The goal is to find the strain along [110] under uniaxial stress that brings the mean nearest-neighbour distance of Cr2FeO4 (spinel) to 1.9577 Å, with a tolerance of 0.0005 Å. Each run is a PBEsol calculation in the unnamed code. The settings you can choose from are -2, -1, 0, +1 and +2 %, and nothing in between can be run.

Our first run is at 0 %. The result is 1.9565 Å. We move to +1 %, since the value so far is too low and stretching a crystal usually moves its atoms apart. This run gives 1.9580 Å. This lies within the tolerance of the target, so no further runs are needed. By interpolation, the setting for exactly 1.9577 Å is about +0.80 %.